**Screening of films that contain indium for a target ionisation energy**

Among 12 films that contain indium, the aim was to find one with an ionisation energy of 5.49 eV within 0.06 eV. The ionisation energy was calculated for one candidate at a time with r2SCAN in the unnamed plane-wave code.

For each candidate, the band gap was already available from earlier calculations and is listed here.

\begin{tabular}{lrrr}
\hline
candidate & crystal structure & film & band gap (eV) \\
\hline
GaInSb2(11-20) & P3m1 & 6.8 Å & 0.73 \\
InCuO2(11-20) & R-3m & 6.7 Å & 0.55 \\
GaInP2(11-20) & P3m1 & 8.0 Å & 1.96 \\
Y2Sc3In5N10(010) & – & 8 Å, Y at the surface & 0.16 \\
Ga2InAsP2(010) & Imm2 & 18.0 Å & 0.89 \\
Al2In2P3N(11-20) & P3m1 & 9.6 Å & 1.12 \\
In4AsP3(11-20) & P3m1 & 8.4 Å & 1.73 \\
In6SbAs3P2(10-10) & P31m & 19.3 Å & 0.88 \\
ScInSe2(11-20) & R3m & 7.6 Å & 0.95 \\
AlGa4InN6(010) & Cm & 14.7 Å & 2.10 \\
AlInO3(10-10) & P6\_3/mmc & 8.5 Å & 1.97 \\
GaInF6(11-20) & R-3 & 12.9 Å & 4.09 \\
\hline
\end{tabular}

Earlier results for films that contain indium showed that those with a larger band gap mostly had a higher ionisation energy. This guided the choice of candidates.

The search began with Ga2InAsP2(010), which gave 5.24 eV.

As the last result was too low, the search moved to a larger band gap and took Al2In2P3N(11-20) (1.12 eV), giving 5.45 eV.

This crystal was therefore the one sought, and the search ended.